Tuning the lattice parameter a of NiRuSi4 (R-3m) by pressure

Problem: for NiRuSi4 (R-3m), which pressure brings the lattice parameter a to 3.80 Å within 0.01 Å? Each trial is a SevenNet-0 calculation in SevenNet. The search is restricted to 0, 2, 4 and 8 GPa, since no other settings can be run.

We begin at 0 GPa and obtain 3.89 Å. With the value too high and given that pressure usually shortens the lattice parameters, the search moves to 2 GPa. Result: 3.87 Å. A linear estimate gives about 9.0 GPa. The nearest setting that can be run is 8 GPa. It gives 3.80 Å. This is within the tolerance, and the search stops here, after three runs.

All runs described above appear in the table below, in the sequence in which they were carried out.

```
pressure (GPa)	a (Å)
0	3.89
2	3.87
8	3.80
```